Out of 13 point defects in crystals that contain selenium, which one has a maximum gap near the Fermi level of 1.648 eV, within 0.050 eV? We calculate maximum gap near the Fermi level one candidate at a time with PBE in the unnamed plane-wave code. Let's start from what we have: the distance to the site's neighbours of every candidate, known from earlier calculations.

```
candidate   crystal structure                                                                  defect  mean distance to neighbours (Å)
Sn3Se2S4                    –                                       Ga-doped, sheet, cell of 36 atoms                             2.57
Zn3SeS2                  P3m1                                              Cl-doped, cell of 48 atoms                             2.58
Zn2Cd2SeS3               P3m1                                              Br-doped, cell of 32 atoms                             2.82
TiSn3SeS7                   –                                                         11.1% Sb, sheet                             2.59
AlGaCu2Se4                I-4                                              Te-doped, cell of 32 atoms                             2.59
MgSeO4                   Cmcm                                               V-doped, cell of 36 atoms                             1.72
HfSeS                     R3m                                              Br-doped, cell of 24 atoms                             2.81
Ga3InSe4                    –                                       Hg-doped, sheet, cell of 32 atoms                             2.66
Mg4TeSe3                  R3m      Br-doped, −3% biaxial strain in the (0001) plane, cell of 32 atoms                             2.78
AlCuSeS                    Cm  Sb-doped, −2.25% biaxial strain in the (11-20) plane, cell of 36 atoms                             2.58
SnSe2                   I-42d                                              As-doped, cell of 30 atoms                             2.66
Al2TeSe                     –                                        S-doped, sheet, cell of 48 atoms                             2.40
WMoSe2S2                    –                                       As-doped, sheet, cell of 36 atoms                             2.58
```

So to pick the next candidate, we lean on what earlier results show for point defects in crystals that contain selenium: those with a larger distance to the site's neighbours mostly have a smaller maximum gap near the Fermi level.

Starting with Br-doped Mg4TeSe3, the result is 1.090 eV.

Since the result is below the target, we pick Cl-doped Zn3SeS2 with its smaller distance to the site's neighbours of 2.58 Å. That gives 1.411 eV.

A linear estimate from the last two runs points to a distance to the site's neighbours of around 2.43 Å. So next is S-doped Al2TeSe, at 2.40 Å, and the result is 1.649 eV.

So this is the crystal we were looking for.